# A target bulk modulus among crystals of three elements

For 14 crystals of three elements, PET-OMAD-S+D3(BJ) calculations in UPET 0.3.1 determine the bulk modulus one crystal at a time until one matches 109.7 GPa within 6.0 GPa.

Earlier calculations give the volume per atom of each candidate, listed below.

```
candidate         structure  volume per atom (Å³)
KTaO3      cubic perovskite                  12.5
ZnHgS2                 P3m1                  21.4
AlIn3N4                Pmm2                  13.8
LaOF                 P4/nmm                  16.4
TiRhAs         half-Heusler                  16.0
Zn2BrN                 P3m1                  16.8
Hf3Si3N8                P-6                  13.1
GaAlP2                  R3m                  19.8
Mg2SiSe4             spinel                  21.2
BiSb3S6                 R3m                  22.7
CdZnS2                 P3m1                  21.3
Al7Sb2As5               R3m                  23.8
Mg3Te2S                P3m1                  28.3
GeSn3O8                 R-3                  10.3
```

The search draws on a trend from earlier results: crystals of three elements with a larger volume per atom mostly have a lower bulk modulus.

First, we calculate Mg3Te2S and obtain 43.1 GPa. To raise the value, the next candidate is BiSb3S6, with a smaller volume per atom of 22.7 Å³. It gives 46.7 GPa. Since the value is too low, we move to a smaller volume per atom and calculate Zn2BrN (16.8 Å³), which yields 58.1 GPa. That is too low, so the next candidate has a smaller volume per atom: KTaO3, at 12.5 Å³. It gives 200.3 GPa. A straight line through the last two results puts the target at a volume per atom of about 15.2 Å³. Among the remaining candidates, TiRhAs comes nearest (16.0 Å³), and it gives 167.0 GPa. Since the value is too high, we move to a larger volume per atom and calculate LaOF (16.4 Å³), which yields 113.0 GPa. The result falls within the tolerance of the target, so this crystal is the one sought, found after six runs.